### Search over biaxial strain in the (001) plane for a target Fermi velocity of ZrHfN2 (P4/mmm)

Runs with WC in FLEUR were carried out on ZrHfN2 (P4/mmm) to find the biaxial strain in the (001) plane that gives a Fermi velocity of 10.042 ×10⁵ m/s, within 0.010 ×10⁵ m/s. Before the values were calculated, the structures were relaxed with PBEsol. The choice of setting is confined to -0.8, 0, +0.8 and +1.6 %, as runs cannot be performed anywhere else.

A first run was made at 0 %, giving 10.132 ×10⁵ m/s. As the value is too high and the direction could not yet be judged, a second run was carried out at +1.6 %. A value of 9.946 ×10⁵ m/s was obtained.

Drawing a straight line through the last two results gives about +0.77 % for the target. At +0.8 %, the nearest setting available, 10.037 ×10⁵ m/s was found. The result lies within the tolerance of the target, and no further runs are made. In total, three runs were required.

All completed runs are given in the following table, listed in the order in which they were made.

| strain (%) | mean Fermi velocity (×10⁵ m/s) |
|---|---|
| 0 | 10.132 |
| 1.6 | 9.946 |
| 0.8 | 10.037 |